Search for the biaxial strain in the (0001) plane that brings the mean nearest-neighbour distance of GeSb2Te4 (R-3m) to 2.991 Å, within 0.001 Å, using PBEsol calculations in VASP 6.6.1. Possible settings for the runs: -1, -0.5, 0, +0.5 and +1 % only.

Run 1, at 0 %, gives 2.982 Å. The result is too low, and stretching a crystal usually moves its atoms apart. Moved to +0.5 % accordingly, which gives 2.987 Å. From a linear estimate the target lies at about +0.90 %. The run at +1 %, as near as is available, gives 2.991 Å. Inside the tolerance, so search finished. Total: three runs.